# Screening crystals of space group P-6m2 by formation energy

We look for a crystal with a formation energy of −0.370 eV/atom, give or take 0.050 eV/atom, among 13 crystals of space group P-6m2. Each candidate is calculated in turn with PBEsol in the unnamed plane-wave code.

From earlier calculations, the mean nearest-neighbour distance of each candidate is already known. The values are listed below.

| candidate | mean nearest-neighbour distance (Å) |
|---|---|
| LaAlSi | 2.7156 |
| Zr2W3N5 | 2.1815 |
| Ni2AsP | 2.3506 |
| Co2Ni2SiGe | 2.3104 |
| Ti12In2SiSn | 2.8190 |
| CuRh3 | 2.6245 |
| Ag2AuSn | 2.8803 |
| Ga2AgAuO4 | 2.0170 |
| W2SiB | 2.3305 |
| HfGaP2F | 2.3245 |
| CrNi3 | 2.4411 |
| V3MoN4 | 2.0668 |
| Ir9Mo | 2.6949 |

In crystals of space group P-6m2, as earlier results show, the formation energy is mostly higher when the mean nearest-neighbour distance is larger. This served as our guide in the search.

For HfGaP2F, the first candidate, the calculated formation energy is −0.975 eV/atom. The result is below the target. We therefore pick Ir9Mo, whose mean nearest-neighbour distance is larger at 2.6949 Å, and obtain 0.000 eV/atom. The next candidate is chosen with a straight line through the last two results, which meets the target at a mean nearest-neighbour distance of about 2.5543 Å. This is closest to CuRh3 (2.6245 Å), which gives 0.077 eV/atom. The result for CuRh3 moved away from the target, against the rule of thumb, so the mean nearest-neighbour distance is not all that counts. We continue the search. Since the value is too high, the next choice is Ni2AsP, with a smaller mean nearest-neighbour distance of 2.3506 Å. Its result is −0.390 eV/atom. This crystal therefore meets the requirement, which completes the search after four runs.